Goal: a strain normal to the plane of -0.3 % for Ta5Si3 (I4/mcm), within 0.1 %, by choice of biaxial strain in the (110) plane. The runs are done with PBEsol in GPAW. The calculations can be set up for the following settings and no others: -1, -0.5, +0.5 and +1 %.

At +1 %, the first calculation yields -0.7 %. So far the result is too low. We know that a crystal that is stretched in a plane usually gets thinner across it. This points to +0.5 % as the next setting, which gives -0.3 %. The run at +0.5 % gives -0.3 % and meets the target. In total the search needed two runs.